This study addressed the biaxial strain in the (0001) plane required for a density of 7.08 g/cm³ in BiSb3Te6 (R3m), within 0.01 g/cm³. The density was calculated with CHGNet 0.3.0+D3(BJ) using the chgnet package. Only the settings -4.5, -3, -1.5 and 0 % were available for the calculations.

The first run, at -1.5 %, gave 6.98 g/cm³. The value obtained so far was too low. Since stretching a crystal usually lowers its density, the search moved to -3 %, which gave 7.03 g/cm³.

A linear estimate from the last two runs placed the target near -4.5 %. The run at -4.5 %, the closest available setting, yielded 7.08 g/cm³. With this value within the tolerance, the search ended.